We looked for the biaxial strain in the (001) plane at which V2AuSbO7 (C2) has a minimum direct gap of 1.94 eV, to within 0.01 eV, using LDA+U in SIESTA 5.4.2. All calculations started from structures that had been relaxed with PBEsol. Calculations could be set up at -1.5, 0, +1.5 and +3 % and at no other settings.

A first run was made at +3 % and gave 2.15 eV. After the first run at the end of the range gave too high a value, the only settings left were on one side of it. We ran +1.5 % next. The result was 2.08 eV.

A straight line through the last two runs reached the target at about −1.5 %. The nearest available setting was −1.5 %, which gave 1.94 eV. That result met the target of 1.94 eV, and no further runs were made.